### Searching over the thickness of a film with (110) faces for a chosen minimum direct gap of InSb (zinc blende)

Using r2SCAN+rVV10 in the unnamed code, I searched for the thickness of a film with (110) faces at which InSb (zinc blende) has a minimum direct gap of 0.67 eV, within 0.02 eV. The crystal structures had been relaxed with PBE before these calculations. Keep in mind that calculations could only be done for 7, 9.4, 11.7 and 14.1 Å.

At 9.4 Å, the first calculation comes out at 0.98 eV. To see which way to go from a value that is too high, a second run at 14.1 Å is needed. It gives 0.67 eV. That is within tolerance of the target, so the search stops here.